The aim is to find the strain along [100] under uniaxial stress at which Ta2NbSbO10 (Pm) has a band gap of 1.18 eV, to within 0.01 eV. Calculations use PBE in VASP. The choice of setting is limited to -1, 0, +1 and +2 %.

We start at +1 %. The result is 1.09 eV. The result falls short of the target. With one point the direction is unknown, so we try +2 %, which gives 0.99 eV. A straight line through the last two runs reaches the target at about +0.1 %. The nearest available setting is 0 %. It gives 1.18 eV. This value is within the tolerance of the target. The search took three runs in total.

The following table gives every run in sequence.

<table>
<tr><th>strain (%)</th><th>band gap (eV)</th></tr>
<tr><td>1</td><td>1.09</td></tr>
<tr><td>2</td><td>0.99</td></tr>
<tr><td>0</td><td>1.18</td></tr>
</table>